Screening crystals of space group R-3m by density

Candidates: 12 crystals of space group R-3m. Target density: 7.28 g/cm³, within 0.30 g/cm³. Method: PBEsol in the unnamed plane-wave code, one candidate at a time.

The mean atomic mass of all candidates is already at hand:

| candidate | mean atomic mass (u) |
|---|---|
| Hf3N2 | 113 |
| TlBiSe2 | 143 |
| In | 115 |
| TlBiS2 | 119 |
| CaC6 | 16 |
| Nb2BiN | 102 |
| CuRhO2 | 50 |
| Cs2BrF | 91 |
| Pb | 207 |
| Mg2PCl | 29 |
| TlBiTe2 | 167 |
| Te | 128 |

The choice is guided by earlier results for crystals of space group R-3m. There, a higher mean atomic mass usually means a higher density. Candidate one is Pb. Result: 10.69 g/cm³. The result is too high. Next is TlBiSe2, with a lower mean atomic mass (143 u). It gives 8.25 g/cm³. A straight line through the last two results points to a mean atomic mass of roughly 118 u. Among those left, TlBiS2 is nearest with 119 u. Its result is 7.59 g/cm³. Fitting a straight line to the last two points gives a mean atomic mass of about 108 u. Hf3N2, at 113 u, is the nearest match left. It yields 13.70 g/cm³. Against expectation, Hf3N2 moved the result away from the target. The mean atomic mass does not explain everything. A value above the target calls for a lower mean atomic mass. The choice is CaC6, whose mean atomic mass is 16 u, and its result is 2.59 g/cm³. By a linear estimate, the target lies near a mean atomic mass of 57 u. The next candidate is CuRhO2 (50 u), the closest left. It gives 7.16 g/cm³. The result matches 7.28 g/cm³. This crystal is the answer.